We searched 11 crystals that contain chlorine for a band gap of 5.063 eV (tolerance 0.200 eV), calculating one candidate after another with PBEsol in PySCF. All structures were relaxed with PBE before these calculations. The table lists the known mean atomic mass of every candidate.

```
candidate      structure  mean atomic mass (u)
ZnHgBiCl            P3m1                   128
Cs2ZnCdBr3Cl3       P3m1                    79
Cs2LiLaCl6         Fm-3m                    62
Cs2PtCl6           Fm-3m                    75
NaLiCl2           P4/mmm                    25
CsTlCl3            Fm-3m                    89
CsInCl3            Fm-3m                    71
Cs2Cd2Br3Cl3       P-6m2                    84
La2Te2BrCl        P2_1/c                   108
K5BrCl4             R-3m                    42
Rb2SnCl6           Fm-3m                    56
```

For crystals that contain chlorine, earlier results show that a higher mean atomic mass mostly goes with a smaller band gap. The choice of candidate follows this.

The first candidate is Rb2SnCl6, with a band gap of 2.397 eV. Below the target, hence a lower mean atomic mass: NaLiCl2, with 25 u, gives 5.201 eV. This crystal matches the target of 5.063 eV, and the search stops.